Search among crystals of space group P3m1 for a target formation energy

Target: a formation energy of -0.642 eV/atom, within 0.050 eV/atom. Candidates: 16 crystals of space group P3m1. Method: PBE in VASP 6.6.1, one candidate per run. Known beforehand for all candidates is the mean atomic mass, given here:

| candidate | mean atomic mass (u) |
|---|---|
| YAl4GaN6 | 29 |
| Cu3SeS2 | 56 |
| EuSiN2 | 52 |
| SiGe5 | 65 |
| HfGe3Sn4 | 109 |
| CuAgIrRu | 116 |
| TaNb4CrN6 | 57 |
| Ti4WMo3C4N4 | 48 |
| GaCu | 67 |
| ZrNbSnS6 | 55 |
| GaBP2 | 36 |
| Pt7SiGe | 163 |
| LiCuCl2 | 35 |
| MgBeO2 | 16 |
| Ti2PbCN2 | 57 |
| V4MoAs4C | 61 |

Among crystals of space group P3m1, a higher mean atomic mass has mostly gone with a higher formation energy in earlier results. The search uses this as a guide. Run 1: Ti2PbCN2, with a formation energy of -0.532 eV/atom. Too high. A crystal with a lower mean atomic mass is chosen, EuSiN2 (52 u), and gives -0.624 eV/atom. This matches -0.642 eV/atom within the tolerance. The search ends here.